# Searching crystals that contain indium for a given mean nearest-neighbour distance

The search covers 15 crystals that contain indium and seeks a mean nearest-neighbour distance of 2.64 Å, within 0.03 Å. Each step is one SevenNet-0 calculation in SevenNet. Known beforehand is the mean atomic mass of every candidate:

| candidate | mean atomic mass (u) |
|---|---|
| InFe2Co4Pb (R-3m) | 83.68 |
| InBiO3 (Pnma) | 74.36 |
| Ga3InSb2As2 (Cm) | 89.67 |
| InHF2 (P4/mmm) | 38.46 |
| In2SiGeO7 (Cm) | 40.21 |
| Li3In2 (P-3m1) | 50.09 |
| NbInO4 (P2/c) | 45.29 |
| LaNbInC (P6_3mc) | 89.66 |
| In4Ni5Cu2Ag2Pd3 (Cm) | 88.43 |
| GaIn2BiO6 (R3) | 60.43 |
| GaInS3 (R3c) | 56.14 |
| Al5In3O12 (P1) | 33.57 |
| In3SbAsP (Cm) | 95.35 |
| AlIn3As2P2 (Cm) | 72.90 |
| K2InTlSe2O2 (Pmm2) | 73.42 |

Earlier results for crystals that contain indium show that those with a higher mean atomic mass mostly have a larger mean nearest-neighbour distance. This guides the choice. The search starts with In2SiGeO7, which gives 1.77 Å. The result is below the target. A higher mean atomic mass is needed, so In3SbAsP (95.35 u) comes next and gives 2.65 Å. That is the crystal we were looking for, found after two runs.